Finding the biaxial strain in the (001) plane at which BaTiO3 (cubic perovskite) has the desired volume per atom

This search concerns BaTiO3 (cubic perovskite): which biaxial strain in the (001) plane brings its volume per atom to 13.35 Å³, within 0.03 Å³? Each run is a calculation with PBEsol+U in VASP. The available settings are limited to 0, +1, +2 and +3 %, and no runs can be made at other values.

At 0 %, the first calculation yields 12.83 Å³. The value obtained is too low. Physically, stretching a crystal usually gives it more volume. The search accordingly proceeds to +2 %, with a result of 13.17 Å³. A straight line through the last two runs reaches the target at about +3.1 %. The nearest setting available is +3 %, which gives 13.35 Å³. This value meets the tolerance, and no further runs are needed.

All runs described above are listed below in the order in which they were made.

| strain (%) | volume per atom (Å³) |
|---|---|
| 0 | 12.83 |
| 2 | 13.17 |
| 3 | 13.35 |